Finding the biaxial strain in the (11-20) plane that gives ScBO3 (R-3c) a chosen strain normal to the plane

This section searches for the biaxial strain in the (11-20) plane that gives ScBO3 (R-3c) a strain normal to the plane of -0.92 %, within 0.20 %, using CHGNet 0.3.0 in the chgnet package. In this workflow the setting can take the values -2, -1, +1 and +2 % and nothing in between.

A first run at -1 % yields 0.83 %. The current value is too high. Since a crystal that is stretched in a plane usually gets thinner across it, the next setting has to lie on the side that corrects this, which is +1 %. It gives -0.84 %. That is close enough to -0.92 % to fall within the tolerance, and the search stops after two runs.